At what biaxial strain in the (001) plane does TaNbAl2O8 (Cm) have a minimum direct gap of 5.853 eV, within 0.005 eV? Calculations with HSE06@PBE in GPAW answer this. The geometries used here come from an earlier relaxation with PBE. Calculations are available only at the following settings: -1.5, -0.75, 0, +0.75 and +1.5 %.

A first calculation at -0.75 % returns 5.888 eV.

Too high, and with only one point the trend is unknown. A run at 0 % gives 5.854 eV.

With that, the result lies within the tolerance, and the search stops after two runs.